This search looks for the share of As replaced by P at which the effective electron mass of GaAs (zinc blende) comes to 0.07 mₑ, within 0.01 mₑ, using LDA in GPAW 26.7.0. The search is limited to the settings 0, 25, 50, 75 and 100 %.

The search begins at 0 %, with a result of 0.03 mₑ. The opening run at the extreme setting falls short of the target. This leaves settings on one side only, and 50 % comes next, with a result of 0.07 mₑ. With 0.07 mₑ at 50 %, the result falls within tolerance, and the search stops after two runs.